Which of 12 films with (100) faces that contain selenium has an electron affinity of 4.94 eV, within 0.06 eV? To answer this, we run PBEsol calculations in the unnamed plane-wave code, one candidate at a time.

The table below lists the band gap for each candidate, taken from earlier calculations.

```
candidate	crystal structure	film	band gap (eV)
Pb7Se2S5(100)	C2/m	8.2 Å	1.009
Mg2ZnCdSe4(100)	I-42m	8.9 Å	0.449
Zr5Ti5Se2O18(100)	–	10 Å, Se at the surface	2.118
CdHg2Se2S(100)	Cmc2_1	19.2 Å	0.444
Zn4CdTe4Se(100)	Imm2	8.6 Å	1.716
Bi2Se3(100)	Pnma	11.7 Å	0.943
In2CuAsSe2(100)	I-4m2	4.2 Å	0.536
ZrSe2(100)	P2_1/c	19.2 Å	0.238
NaLiAl2Se4(100)	C222_1	9.1 Å	1.166
Mg2CdSeS2(100)	Cmc2_1	18.5 Å	2.446
GaInAg2Se4(100)	I-4	6.0 Å	0.570
Zn3Hg2Se5(100)	Imm2	6.2 Å	1.311
```

Earlier results show a trend for films with (100) faces that contain selenium. When their band gap is larger, their electron affinity is mostly smaller, so I let this guide the choice. We begin the search with ZrSe2(100). Its electron affinity comes out as 5.31 eV. This is above the target, so we pick a crystal with a larger band gap next: GaInAg2Se4(100), with a band gap of 0.570 eV. It gives 4.93 eV. That is close enough to 4.94 eV, and the search ends with this crystal.